A chosen elastic constant C44 sought among crystals that contain antimony

Target: an elastic constant C44 of 24.5 GPa within 2.0 GPa, among 11 crystals that contain antimony. Each candidate is calculated in turn with CHGNet 0.3.0 in the chgnet package. Below are the mean nearest-neighbour distances of all candidates, as calculated earlier.

```
candidate,mean nearest-neighbour distance (Å)
InAlSb2 (P3m1),2.748
Hf2AgSbO6 (R3),2.063
AlSb (wurtzite),2.690
Ga3SbAs2 (P3m1),2.528
Ni3Sb (Cu3Au type),2.634
Li2TaSbO6 (R-3),2.003
FeSbO4 (I4_1md),2.003
Na3Sb (P6_3/mmc),3.155
KSbO3 (R-3),2.142
InAg2SbO5 (P4mm),2.148
NaSbO3 (R-3),2.079
```

In earlier results for crystals that contain antimony, mean nearest-neighbour distances and elastic constants C44 mostly move in opposite directions: a larger mean nearest-neighbour distance usually means a lower elastic constant C44. This guides the choice.

First candidate: FeSbO4, 56.1 GPa.

The value is above the target, so the next candidate has a larger mean nearest-neighbour distance. This is Ga3SbAs2 (2.528 Å), which gives 6.4 GPa.

Since the result falls short, the next pick has a smaller mean nearest-neighbour distance: InAg2SbO5 at 2.148 Å, yielding 4.3 GPa.

For InAg2SbO5 the value went the wrong way, so mean nearest-neighbour distance is not the only factor. Continuing. Since the result falls short, the next pick has a smaller mean nearest-neighbour distance: Hf2AgSbO6 at 2.063 Å, yielding 25.4 GPa.

Close enough to 24.5 GPa, so this is the crystal sought.